Among 11 single layers, the task is to find a crystal whose electron affinity is 5.42 eV to within 0.20 eV. The electron affinity is calculated with PBEsol+U, in VASP, candidate by candidate. Earlier calculations supply the band gap for the candidates, tabulated here.

```json
[
  {"candidate": "CaH2O2", "band gap (eV)": 3.7},
  {"candidate": "WMoS2O2", "band gap (eV)": 1.2},
  {"candidate": "CrClO", "band gap (eV)": 1.8},
  {"candidate": "CdH2O2", "band gap (eV)": 2.2},
  {"candidate": "WMoS4", "band gap (eV)": 1.8},
  {"candidate": "WMoO4", "band gap (eV)": 1.1},
  {"candidate": "CrGaS2I2", "band gap (eV)": 0.5},
  {"candidate": "MgH2O2", "band gap (eV)": 3.3},
  {"candidate": "ZnH2O2", "band gap (eV)": 2.5},
  {"candidate": "NiBr2", "band gap (eV)": 2.1},
  {"candidate": "NiI2", "band gap (eV)": 1.3}
]
```

Earlier results for single layers show that those with a larger band gap mostly have a smaller electron affinity, which guides the choice.

Candidate one is MgH2O2: 1.13 eV. Too low, so the search moves to a smaller band gap and takes WMoO4, with 1.1 eV. The result is 5.53 eV. The result is close enough to the target, and the search among crystals stops here.